## Picking a crystal from crystals of space group Cm by its formation energy

Calculations with LDA in VASP 6.6.1, one candidate at a time, are used to find which of 11 crystals of space group Cm has a formation energy of -2.331 eV/atom, allowing 0.100 eV/atom.

Previous calculations supply the starting point here, namely the mean nearest-neighbour distance of each candidate:

```
candidate    mean nearest-neighbour distance (Å)
Ti2WMoO8                                  1.8548
ZrWN                                      2.1072
GaIn2P3                                   2.4117
ZnCd3TeSe2S                               2.4669
Ga2In4As3P3                               2.4664
Na4SiGeO6                                 1.8597
AlGaO3                                    1.8135
ZnPb2SeS2                                 2.4819
Ga3AlN4                                   1.9061
MgGe2SnN4                                 1.8951
TiNb2VO8                                  1.8811
```

For crystals of space group Cm, previous calculations show that those with a larger mean nearest-neighbour distance usually also have a higher formation energy, and the search makes use of this trend. The first candidate is Ga2In4As3P3, and its formation energy comes out at -0.236 eV/atom. Since the value is above the target, the search moves to a crystal with a smaller mean nearest-neighbour distance, namely Ga3AlN4 (1.9061 Å), which gives -1.040 eV/atom. Being too high, the result points towards a smaller mean nearest-neighbour distance, so Ti2WMoO8 is tried next. Its mean nearest-neighbour distance is 1.8548 Å, and it yields -2.851 eV/atom. Joining the last two results with a straight line points to a mean nearest-neighbour distance of about 1.8695 Å. Among those still untried, Na4SiGeO6 (1.8597 Å) is nearest, and its result is -2.355 eV/atom. That is within the tolerance, so this crystal is the one the search was looking for, found after four runs.